## Determination of the share of Si replaced by As at which NiPt3Si4 (Pm) attains a specified lattice parameter a

The share of Si replaced by As at which the lattice parameter a of NiPt3Si4 (Pm) reaches 5.4454 Å, within 0.0070 Å, is sought. It is determined by calculations with PBEsol in CP2K 2026.2. Runs are limited to the following settings: 0, 6.25, 12.5 and 25 %.

The first run, at 25 %, gives 5.5924 Å. At the outermost setting used in the first run, the value came out too high, which leaves only the settings on one side. Of these, 12.5 % is taken next and gives 5.4963 Å. A linear estimate from the last two results places the target near 5.9 %. The closest setting available is 6.25 %, which yields 5.4749 Å. The direction is correct, but a larger step is needed. At 0 %, a value of 5.4446 Å is found. The run at 0 % gives 5.4446 Å, which satisfies the target. In all, four runs were required.